To find which of 15 crystals of three elements has a band gap of 6.4 eV within 0.2 eV, I calculated the candidates one by one with GLLB-SC in GPAW. The crystal structures had been relaxed with PBEsol before these calculations.

Each candidate's mean atomic mass is known in advance, as shown in the table below.

| candidate | structure | mean atomic mass (u) |
|---|---|---|
| ZnSiN2 | P3m1 | 30.4 |
| TiCdN2 | R-3m | 47.1 |
| CaCO3 | Pnma | 20.0 |
| Ag2HgI4 | I-4 | 132.0 |
| HfSi4C5 | I-4 | 35.1 |
| CaMoO4 | I4_1/a | 33.3 |
| Sn4TeS7 | R3m | 68.9 |
| Cd2HgS3 | Imm2 | 86.9 |
| Si4GeSn | C222_1 | 50.6 |
| MgPbSe2 | R-3m | 97.4 |
| KAuO2 | Cmcm | 67.0 |
| BaHgO2 | R-3m | 92.5 |
| ZnSiO3 | Ibam | 28.3 |
| Y3InN4 | Cmmm | 54.7 |
| MgZnS2 | Cm | 38.5 |

In earlier results for crystals of three elements, the ones whose mean atomic mass is higher mostly have a band gap that is smaller. This trend, which I apply only within crystals of three elements, guided the choice.

For the first candidate, CaMoO4, the calculation gives 5.5 eV. Because this is too low, I picked CaCO3 next, with a lower mean atomic mass (20.0 u). The calculation yields 7.4 eV. A straight line through the last two results puts the target at a mean atomic mass of about 27.0 u. Of the remaining candidates, ZnSiO3 comes nearest (28.3 u), and it gives 6.5 eV. This crystal is therefore the one I was looking for.